The question here is at which share of Mo replaced by Ta the mean nearest-neighbour distance of Mo (bcc) reaches 2.8779 Å, within 0.0070 Å, and calculations with PBE in VASP are used to answer it. The search is confined to the settings 0, 25, 50, 75 and 100 %, since these are the only ones at which a run can be made.

At 50 %, the starting point, the result is 2.7979 Å.

As the result is too low and one run is not enough to tell the direction, we try 0 % next, which gives 2.7387 Å.

The last step went the wrong way, so the next run is made on the other side, at 75 %. It gives 2.8352 Å.

Since the last step moved towards the target without reaching it, the setting is carried on to 100 %, which yields 2.8751 Å.

This lies within the tolerance, and the search ends here.